Finding the biaxial strain in the (001) plane that gives Fe2CoNiB2 (Fmm2) a chosen density

This section describes a search for the biaxial strain in the (001) plane that brings the density of Fe2CoNiB2 (Fmm2) to 8.37 g/cm³, within a tolerance of 0.01 g/cm³. All runs used LDA in Quantum ESPRESSO. Only the settings 0, +0.75, +1.5 and +2.25 % are accessible in these calculations.

A first run at 0 % gives 8.44 g/cm³. Our value is too high. We know that stretching a crystal usually lowers its density, so the next setting to try is +1.5 %, and it yields 8.30 g/cm³.

Fitting a straight line to the last two points gives an estimate of about +0.75 %. The next run is at the nearest available setting, +0.75 %, and gives 8.37 g/cm³. That result lies within the tolerance, so the search stops after three runs.